Our target is a formation energy of -1.11 eV/atom, with a tolerance of 0.05 eV/atom, somewhere among 9 crystals that contain hafnium. We calculate the candidates one by one with PET-OMat-S in UPET.

The table below lists the mean nearest-neighbour distance of every candidate, as known from earlier calculations.

\begin{tabular}{lr}
\hline
candidate & mean nearest-neighbour distance (Å) \\
\hline
HfTi2Nb2C2N3 (Imm2) & 2.187 \\
HfMnSi2 (Pmn2\_1) & 2.467 \\
Zr3Hf2NbN6 (P3m1) & 2.265 \\
Hf5GaSn3 (P6\_3/mcm) & 2.850 \\
Hf5PCN3 (Cm) & 2.251 \\
HfCo4Mo (F-43m) & 2.515 \\
HfNb5Ge3C3 (P3m1) & 2.293 \\
Hf2Nb2N3 (R3m) & 2.229 \\
HfSiSe (P4/nmm) & 2.678 \\
\hline
\end{tabular}

Earlier results for crystals that contain hafnium show that those with a larger mean nearest-neighbour distance mostly have a higher formation energy. This guides which candidate to try next.

The first candidate is HfCo4Mo, and its formation energy comes out as -0.13 eV/atom.

The target lies below this result, so the search continues with HfTi2Nb2C2N3, which has a smaller mean nearest-neighbour distance of 2.187 Å. It yields -1.17 eV/atom.

A linear estimate based on the last two results points to a mean nearest-neighbour distance of about 2.206 Å. The nearest candidate still available is Hf2Nb2N3, with 2.229 Å. It gives -1.10 eV/atom.

That settles it after three runs: this crystal is the one we were looking for.